We want to find the biaxial strain in the (0001) plane at which ReMoSeS3 (P3m1) has a density of 7.058 g/cm³, with a tolerance of 0.020 g/cm³. To do this, we run PBE+D3(BJ) calculations in VASP at several settings. Runs were not possible at arbitrary settings. We could use 0, +1.2, +2.4 and +3.6 % and no others.

The first run, at 0 %, gives 7.172 g/cm³. The result so far is too high. Since stretching a crystal usually lowers its density, the next setting should lie on the side that corrects this, so we ran +2.4 %, which gave 6.940 g/cm³. From a linear estimate based on the last two runs, about +1.2 % should reach the target. The closest setting available is +1.2 %, giving 7.056 g/cm³. That is close enough to the target of 7.058 g/cm³, and no further runs were needed. In total the search took three runs.